We look for the pressure that gives NaCu3O2 (R-3m) a band gap of 2.859 eV, within 0.008 eV, using HSE06 calculations in VASP. Before these calculations, the structures had been relaxed with another method, PBEsol. Runs can only be set up at the following settings: 0, 2.5, 5 and 10 GPa.

Starting at 0 GPa, the result is 2.709 eV. Since the starting setting was an extreme one and its result came out too low, the search can only move in one direction. Trying 2.5 GPa gives 2.758 eV. Next, a linear estimate from the last two runs gives about 7.7 GPa, so the run is made at 10 GPa. It gives 2.861 eV. That is close enough to 2.859 eV to lie within the tolerance, so the search stops after three runs.

The table below lists every run described above, in the order in which they were made.

| pressure (GPa) | band gap (eV) |
|---|---|
| 0 | 2.709 |
| 2.5 | 2.758 |
| 10 | 2.861 |